It was to be found which of 12 crystals of three elements reaches a mean nearest-neighbour distance of 2.554 Å, within 0.030 Å. For this, the candidates were calculated one at a time with PBE, using VASP 6.6.1. The mean atomic mass is already known for every candidate and is listed below:

| candidate | structure | mean atomic mass (u) |
|---|---|---|
| FeNi9Pt2 | P4/mmm | 81.19 |
| MgCdAg2 | Heusler | 88.11 |
| Fe2Ni3Pt2 | I4/mmm | 96.85 |
| NaAg4I5 | C2/m | 108.90 |
| LiScS2 | R3m | 29.00 |
| Ga2GeC | P6_3/mmc | 56.02 |
| Al2Ni7Ge2 | P-6m2 | 55.46 |
| RbLuSe2 | R-3m | 104.59 |
| EuPbS2 | R-3m | 105.82 |
| Li4ICl3 | Pm-3m | 32.63 |
| In5Sb3P2 | R3m | 100.13 |
| Sc5In2N7 | I4/mmm | 39.46 |

Among crystals of three elements, earlier results indicate that the mean nearest-neighbour distance is mostly larger where the mean atomic mass is higher. This served as a guide in the search. First, Ga2GeC was calculated, with a result of 2.333 Å. Too low a result was obtained, and the next candidate, FeNi9Pt2, was picked for its higher mean atomic mass of 81.19 u. Its result is 2.526 Å. The tolerance is met, so this is the crystal that was being looked for.